Finding the share of Si replaced by Bi at which SiGe (zinc blende) has a desired lattice parameter a

Using CP2K 2026.2 with PBE, we searched for the share of Si replaced by Bi that brought the lattice parameter a of SiGe (zinc blende) to 5.67 Å, within a tolerance of 0.01 Å. Only the settings 0, 3.7, 6.25 and 12.5 % were available for the calculations.

The search began at 12.5 %, which gave 5.73 Å.

An extreme setting was used first, and its result was too high. This left settings on one side only. Of these, 3.7 % was calculated next, with a result of 5.64 Å.

A straight line through the last two runs reached the target at about 6.6 %. The nearest available setting, 6.25 %, gave 5.66 Å.

With this value within the tolerance, the search ended.